The task was to find a crystal with a density of 8.9 g/cm³, within 0.4 g/cm³, among 9 crystals of two elements. Calculations used revPBE+D3 in VASP 6.6.1, one crystal after another. The table below lists the known mean atomic mass of each candidate.

```
candidate    structure  mean atomic mass (u)
PtS2         CdI2 type                    86
TaN          NiAs type                    97
GaF        zinc blende                    44
HfC          rock salt                    95
Co2As            P-6m2                    64
GaAs          wurtzite                    72
CaNi2      cubic Laves                    52
Mg3Sb2           P-3m1                    63
NiO          rock salt                    37
```

Earlier results for crystals of two elements showed a pattern. Those with a higher mean atomic mass mostly had a higher density. This guided the choice.

1. First came GaAs. Its density was 5.2 g/cm³.
2. Below the target. A crystal with a higher mean atomic mass was needed. We took HfC (95 u), which gave 12.9 g/cm³.
3. We drew a straight line through the last two results. It reached the target at a mean atomic mass of about 83 u. The closest remaining candidate was PtS2 (86 u). It gave 8.7 g/cm³.

This was the crystal we were looking for. The search stopped.